The aim is to find, among 12 crystals of four elements, a crystal whose minimum direct gap is 0.849 eV within 0.100 eV. Each candidate is calculated in turn with r2SCAN+rVV10 in the unnamed plane-wave code. For each candidate, the mean nearest-neighbour distance has been calculated before. These values are summarised in the table that follows.

\begin{tabular}{lr}
\hline
candidate & mean nearest-neighbour distance (Å) \\
\hline
CaCdSi2O6 (C2/c) & 1.74 \\
MgZnGe2O6 (R3) & 1.89 \\
Ga3In3TeSe5 (Cm) & 2.52 \\
AlGa2SbAs2 (Pm) & 2.48 \\
Sr2TiSnO6 (I4/m) & 2.09 \\
Sc2TaBiO8 (I-4) & 1.99 \\
Ga3SbAsP (Imm2) & 2.45 \\
Sc2Ga5InN8 (P-42m) & 1.99 \\
GaAsP2S6 (R3) & 2.18 \\
Ba2HfTiO6 (P4mm) & 2.14 \\
CdGePb2O4 (I4mm) & 2.19 \\
AgBiPCl (Pmn2\_1) & 2.55 \\
\hline
\end{tabular}

Among crystals of four elements, a larger mean nearest-neighbour distance mostly goes with a smaller minimum direct gap. This is known from earlier results. We use it to choose the next candidate. Starting with GaAsP2S6, the result is 1.246 eV. This result is too high, so the next candidate should have a larger mean nearest-neighbour distance. It is CdGePb2O4, with a mean nearest-neighbour distance of 2.19 Å, and gives 0.860 eV. This crystal is the one that was sought. Its value matches the target of 0.849 eV within the tolerance.